Setting the width of the top valence band of ZnGeP2 (chalcopyrite) by pressure

We want the pressure at which ZnGeP2 (chalcopyrite) has a width of the top valence band of 1.55 eV, give or take 0.02 eV. I used PBEsol in the unnamed code to find it. At the moment the only settings I can compute are -1, 0, 0.9, 2.1, 4.5, 9, 15, 22.5 and 30 GPa.

The first run, at -1 GPa, gives 1.47 eV.

My first run sat at the very end of the available settings. Its value came out too low. So the search can only move in one direction. I ran 2.1 GPa next. The result is 1.56 eV. That result meets the target within the tolerance. No further runs are needed.